We searched for the biaxial strain in the (0001) plane that gave GaInN2 (R-3m) a density of 8.16 g/cm³, within 0.02 g/cm³. The calculations used PBEsol in VASP. The answer had to come from runs at -3, -2, -1 and 0 %. Those were the only settings allowed.

The first run was at 0 %. It gave 8.04 g/cm³.
The current value was too low. The next step followed from the fact that stretching a crystal usually lowers its density. We chose -2 %. It gave 8.29 g/cm³.
We drew a straight line through the last two results. It hit the target near -1.0 %. We ran the closest setting, -1 %, and got 8.16 g/cm³.
This was within the tolerance. The search stopped.